Among 11 crystals of space group R3m, which one has an elastic constant C12 of 37 GPa (within 1 GPa)? We compute candidates singly with PBEsol in VASP.

The table below lists the mean nearest-neighbour distance for each candidate, taken from earlier calculations.

| candidate | mean nearest-neighbour distance (Å) |
|---|---|
| Al5As4P | 2.4301 |
| Al3Ga2SbAs4 | 2.4732 |
| MnNiAs2O6 | 1.8715 |
| MgZnCd3Te5 | 2.7489 |
| SrAsH | 1.9542 |
| ZnS | 2.3198 |
| ZnTe | 2.6262 |
| GaAl3As4 | 2.4575 |
| Ga2In3Sb2As3 | 2.5972 |
| ZnSe | 2.4408 |
| Tl3SbTe3 | 3.0234 |

Among crystals of space group R3m, a larger mean nearest-neighbour distance mostly goes with a lower elastic constant C12, according to earlier results. This guides our choice of candidates.

MnNiAs2O6 comes first. Its elastic constant C12 is 97 GPa. That is too high, so we take a crystal with a larger mean nearest-neighbour distance: MgZnCd3Te5, with 2.7489 Å. It gives 31 GPa. A straight line through the last two results places the target at a mean nearest-neighbour distance of about 2.6691 Å. Among the remaining candidates, ZnTe comes nearest, with 2.6262 Å, and gives 37 GPa. This meets the target 37 GPa, so this crystal is the one we look for. The search ends after three runs.